## Searching among crystals of space group P4_2/mnm for a chosen minimum optical phonon frequency

Calculations with PBEsol, run in Quantum ESPRESSO 7.5, are used here to find which of 10 crystals of space group P4_2/mnm has a minimum optical phonon frequency of 24.1 cm⁻¹, within a tolerance of 3.0 cm⁻¹, testing one candidate at a time. The starting point is the mean nearest-neighbour distance of each candidate, which earlier calculations have already supplied:

| candidate | mean nearest-neighbour distance (Å) |
|---|---|
| Li2PtF6 | 1.960 |
| Ta2ZnO6 | 1.992 |
| Li2TiF6 | 1.901 |
| MgTa2O6 | 1.984 |
| MgS | 2.427 |
| AlN | 1.868 |
| Ge | 2.457 |
| MgO | 1.956 |
| GaN | 1.917 |
| MgSe | 2.552 |

For crystals of space group P4_2/mnm, earlier results suggest a useful rule: where the mean nearest-neighbour distance is larger, the minimum optical phonon frequency is mostly lower. This helps decide which candidate to try.

1. First in line is MgO, with a result of 102.2 cm⁻¹.
2. To bring the value down toward the target, we take Ge, with a larger mean nearest-neighbour distance of 2.457 Å. Its result is 48.0 cm⁻¹.
3. This is too high, so the next candidate should have a larger mean nearest-neighbour distance: MgSe, with 2.552 Å. It gives 23.9 cm⁻¹.

With this, the target of 24.1 cm⁻¹ is met within the tolerance, and the search among the crystals is over.